Pressure as a control on the mean nearest-neighbour distance of BaTi2SnS6 (P4/mmm)

For BaTi2SnS6 (P4/mmm), the question is which pressure yields a mean nearest-neighbour distance of 2.573 Å within 0.001 Å. Calculations with PBE, carried out in VASP, provide the answer. No settings other than 0, 0.5, 1 and 2 GPa were considered in the runs.

Starting at 0 GPa, the result is 2.579 Å. The current value is too high, and the physics offers a clear guide here: pressure usually brings the atoms closer together. Following this, the search turns to 0.5 GPa, where the value is 2.574 Å. This meets the target of 2.573 Å within the tolerance, which concludes the search after two runs.